The question is which of 12 crystals that contain arsenic has an effective electron mass of 0.293 mₑ, within 0.010 mₑ. The effective electron mass is calculated with r2SCAN in VASP 6.6.1, one candidate after the other.

Earlier calculations provide the band gap for all candidates, as listed here.

```
candidate	structure	band gap (eV)
AlTlAsP	R3m	0.49
CrAsO4	Cmcm	1.44
Al2Ga3InAs6	Pm	1.03
SnAsPS6	R3	0.44
AlGa2In3As6	P1	0.65
Sr3As2	Fdd2	1.19
Cd2As3P	C2	0.74
B4As3P	P-43m	1.36
AlGa2As3	Cm	1.24
Al3GaInAs5	Pm	1.25
Al3Ga3Sb4As2	Cm	0.75
KMg4As2P	P4/mmm	1.54
```

The choice follows a trend seen in earlier results for crystals that contain arsenic. When the band gap is larger, the effective electron mass is mostly larger too. The first candidate is CrAsO4. Its effective electron mass comes out as 0.661 mₑ. Too high. We pick a candidate with a smaller band gap, AlGa2In3As6 (0.65 eV). The result is 0.044 mₑ. A straight line through the last two results points to a band gap of about 0.97 eV. So Al2Ga3InAs6, with 1.03 eV, is next. This gives 0.077 mₑ. This falls short. The next candidate, Al3GaInAs5, has a larger band gap of 1.25 eV. Its result is 0.103 mₑ. Too low. We pick a candidate with a larger band gap, B4As3P (1.36 eV). The result is 0.297 mₑ. The search is complete. This is the crystal it was looking for.